This section follows a search for the pressure that brings the lattice thermal conductivity at 300 K of ZrPtGe (half-Heusler) to 17.68 W/(m K), with a tolerance of 0.40 W/(m K), based on PBEsol runs in Quantum ESPRESSO 7.5. Runs are available at 0, 3, 6 and 12 GPa and at no other settings, which means the setting in question can only be one of these.

The search begins at 6 GPa, where the result is 19.76 W/(m K). This is too high, and since one run alone does not show which way to go, a second run is made at 0 GPa, giving 15.30 W/(m K). Drawing a straight line through the two most recent points puts the target at roughly 3.2 GPa, and the run at 3 GPa, the nearest available setting, yields 17.44 W/(m K). This satisfies the tolerance, and the search is complete.